Finding a crystal with a chosen bulk modulus among crystals with the half-Heusler structure

This section searches 8 crystals with the half-Heusler structure for a bulk modulus of 164.38 GPa within 6.00 GPa. Each candidate is calculated in turn with HSE06 in the unnamed code. The table below collects the volume per atom of every candidate from earlier calculations.

```
candidate  volume per atom (Å³)
InAuSn                    24.47
PtRhSi                    14.62
InNiSn                    19.47
InCuSn                    21.77
TiPtGe                    17.37
ZrNiGe                    16.62
CoPtSi                    13.44
PdPtSi                    15.23
```

The choice follows a trend from earlier results for crystals with the half-Heusler structure: where the volume per atom is larger, the bulk modulus is mostly lower.

For the first candidate, CoPtSi, the calculation yields 224.21 GPa. The value exceeds the target, so we move to TiPtGe, whose volume per atom of 17.37 Å³ is larger. It gives 174.03 GPa. We continue with InNiSn, whose volume per atom is larger at 19.47 Å³, because the last result is too high. This yields 93.65 GPa. After three runs, the search ends without a match. The results so far and the rule that guides the search place the wanted crystal at a volume per atom between 17.37 Å³ and 19.47 Å³, yet none of the untried candidates falls in this range. The closest result is that of TiPtGe, at 174.03 GPa.